The aim is to find, among 12 crystals that contain mercury, a crystal whose effective electron mass is within 0.020 mₑ of 0.308 mₑ. Each candidate is calculated in turn with PBE in Quantum ESPRESSO. From earlier calculations, the candidates have the following band gaps.

```
candidate	band gap (eV)
ZnCd4HgS6 (Cm)	0.76
Cs2CdHgCl6 (Fm-3m)	0.42
Ba2ZnHgO4 (P2)	1.67
Zn4HgTeSe4 (Imm2)	0.35
NaCuHgI4 (P222)	0.82
ZnHgSn2O6 (R3)	0.55
MgZnCdHgSe4 (Pm)	0.51
ZnGa4HgS8 (C2)	1.62
BeCd2HgTe4 (Pm)	0.56
HgHF (half-Heusler)	0.72
Li6HgCl8 (Fm-3m)	2.44
Li6HgO4 (P4_2/nmc)	1.84
```

Previous results for crystals that contain mercury link a larger band gap mostly to a larger effective electron mass, and the choice is based on this.

The search begins with Li6HgO4, with an effective electron mass of 0.541 mₑ. A smaller band gap should lower the result, so NaCuHgI4 (0.82 eV) is calculated next, giving 0.296 mₑ. This result is within tolerance of the target, so this is the crystal sought.